Among 12 crystals of three elements, we look for one with a volume per atom of 11.813 Å³, within 0.900 Å³. The volume per atom is calculated with PBE using ABINIT, for one candidate after another.

The following table lists the candidates together with their mean atomic mass, which is already known.

\begin{tabular}{lrr}
\hline
candidate & structure & mean atomic mass (u) \\
\hline
RbSrCl3 & Cmcm & 55.89 \\
GaAlN2 & R3m & 31.18 \\
ZnCdTe2 & R3m & 108.25 \\
HfTi3O8 & P3m1 & 37.51 \\
Zr2HfB6 & R-3m & 47.31 \\
CsGeCl3 & R3m & 62.38 \\
Mg3ZnS4 & P-43m & 33.32 \\
Li2PtH4 & I4/mmm & 30.43 \\
Ge2SnO6 & C222 & 40.00 \\
CaZrSb2 & R-3m & 93.71 \\
Na2PtH4 & I4/mmm & 35.01 \\
AlIn3N4 & Cmmm & 53.43 \\
\hline
\end{tabular}

For crystals of three elements, a higher mean atomic mass has mostly gone together with a larger volume per atom in earlier results. We use this to decide which candidate to try.

1. We begin with Li2PtH4. Its volume per atom comes out as 9.607 Å³.
2. That is too low, so the next candidate should have a higher mean atomic mass: Na2PtH4, at 35.01 u. It gives 13.512 Å³.
3. Too high. GaAlN2, with a lower mean atomic mass of 31.18 u, comes next. It yields 11.225 Å³.

With this result the search ends: this crystal is the one that was looked for.